Using CP2K 2026.2 with LDA, formation energy is calculated candidate by candidate to find which of 13 crystals of space group Cm reaches −1.8811 eV/atom within 0.0700 eV/atom. As a starting point, the table below gives the volume per atom of each candidate from earlier calculations.

```
candidate	volume per atom (Å³)
Bi2Sb2Se3S3	24.78
Al5InAs2P4	21.51
Hg4Se3S	27.27
GaIn4Sb3As2	29.99
Mg2Zn2CdO5	12.35
Cd3Hg2Te4S	31.65
Ga5InSb3P3	24.35
Zn2SeS	20.22
Mg2ZnCd2O5	13.13
GaIn4Sb2As3	28.76
Al3GaSe6	21.42
BiSbTeSe2	28.33
ZnGaCuSe3	21.38
```

Among crystals of space group Cm, a larger volume per atom has mostly gone with a higher formation energy in earlier results. The choice of candidates follows this trend.

We begin with ZnGaCuSe3, obtaining −0.5295 eV/atom.

Next is Mg2Zn2CdO5, whose volume per atom of 12.35 Å³ is smaller. Its result is −1.9500 eV/atom.

The result matches the target of −1.8811 eV/atom, so this crystal is the one sought.